Which of these 12 crystals that contain arsenic has a minimum direct gap of 1.09 eV, within 0.10 eV? I calculated the minimum direct gap one candidate at a time with LDA in GPAW. These runs start from structures that PBE had already relaxed.

Here is the known mean atomic mass for every candidate:

```
candidate             mean atomic mass (u)
Al3Ga2As2P3 (Imm2)                   46.32
Ga3In2As2P3 (Cm)                     68.16
Sb2AsPO8 (C2)                        39.78
Li3AlMo2As2O14 (P-1)                 27.89
AlAs (zinc blende)                   50.95
Al2InAs2P (Imm2)                     58.27
Al4SbAsP2 (Cm)                       45.82
Al10SbAsP8 (Pm)                      35.71
Al3GaAsP3 (Pmm2)                     39.81
AlIn2AsP2 (P3m1)                     65.58
Al3SbAsP (P3m1)                      51.43
NbPbAsO6 (P312)                      52.34
```

Earlier results for crystals that contain arsenic show that those with a higher mean atomic mass mostly have a smaller minimum direct gap. That guides which candidate to try.

Candidate 1 is AlIn2AsP2, with a minimum direct gap of 0.27 eV. Too low. Going to a lower mean atomic mass, I picked NbPbAsO6 (52.34 u), which gives 1.14 eV. This crystal fits the target of 1.09 eV. The search ends here.